# Setting the volume per atom of GePb (zinc blende) by adjustment of biaxial strain in the (110) plane

Calculations with PBE in GPAW are used to find the biaxial strain in the (110) plane that brings the volume per atom of GePb (zinc blende) to 33.37 Å³ within 0.07 Å³. Calculations are available only at the following settings: 0, +0.75, +1.5 and +2.25 %.

The search begins at 0 %, which gives 33.22 Å³. The value so far is too low. Since stretching a crystal usually gives it more volume, the next run uses +1.5 %, which gives 33.92 Å³. The target lies between the results at 0 % and +1.5 %, so the next run is made at +0.75 %, between the two. It gives 33.56 Å³. The target of 33.37 Å³ lies between the results for the neighbouring settings 0 % and +0.75 %, but neither result is within the tolerance. The closest is 0 %, with 33.22 Å³. A straight line between the two results reaches the target at about +0.33 %.